This section records a search for the biaxial strain in the (0001) plane that brings the density of states near the Fermi level of WSiC2 (P6_3mc) to 0.425 states/eV per atom, with a tolerance of 0.005 states/eV per atom. All runs use r2SCAN in VASP 6.6.1. The structures used had previously been relaxed with PBE. Calculations are available only at the following settings: -3, -2, -1 and 0 %.

Starting at -1 %, the result is 0.354 states/eV per atom. That falls short of the target, but one point alone does not indicate which way to go. A second run at -3 % gives 0.423 states/eV per atom. The search ends at -3 %, where the value of 0.423 states/eV per atom meets the target of 0.425 states/eV per atom.